We sought the crystal among 12 crystals of space group R-3m whose net spin moment per atom is 0.40 μB, within 0.10 μB. The net spin moment per atom was calculated for one candidate at a time with WC in FLEUR. The geometries come from an earlier relaxation with PBE.

The table below lists the density of states near the Fermi level of each candidate, taken from earlier calculations.

| candidate | DOS within 0.2 eV of the Fermi level (states/eV per atom) |
|---|---|
| CoAg | 1.064 |
| LiNiO2 | 0.609 |
| Fe4Ni2Cu | 1.054 |
| PrY | 6.325 |
| Al4CoNi2Ru | 0.513 |
| GaTlCo4Re2 | 1.018 |
| CoNiO2 | 0.667 |
| MnFe4Ni2 | 1.631 |
| MnNi | 1.750 |
| GdY | 1.833 |
| Sm | 7.738 |
| CoIr | 1.438 |

In earlier results for crystals of space group R-3m, crystals whose density of states near the Fermi level is higher mostly have a larger net spin moment per atom. We rely on this trend when selecting candidates.

Fe4Ni2Cu was calculated first and gave a net spin moment per atom of 1.71 μB.

Since the value was above the target, we chose a crystal with a lower density of states near the Fermi level. The choice was LiNiO2, at 0.609 states/eV per atom, which gave 0.25 μB.

The last two results define a straight line that reaches the target at a density of states near the Fermi level of about 0.655 states/eV per atom. The nearest remaining candidate, CoNiO2 with 0.667 states/eV per atom, gave 0.25 μB.

Since the value was below the target, we chose a crystal with a higher density of states near the Fermi level. The choice was GaTlCo4Re2, at 1.018 states/eV per atom, which gave 0.42 μB.

It is therefore the crystal that was looked for. The search required four runs.